### Tuning the volume per atom of ZnCu2GeTe4 (I-42m) by biaxial strain in the (100) plane

For ZnCu2GeTe4 (I-42m), the biaxial strain in the (100) plane is sought at which the volume per atom equals 27.21 Å³ to within 0.04 Å³. The runs use r2SCAN in VASP 6.6.1. Calculations can be done at -1, 0, +1 and +2 % and at no other setting.

Starting at +2 %, the result is 27.67 Å³. It is known that stretching a crystal usually gives it more volume. With the current value too high, the search continues at 0 %, which yields 27.20 Å³. This agrees with 27.21 Å³ to within the tolerance, and the search is complete.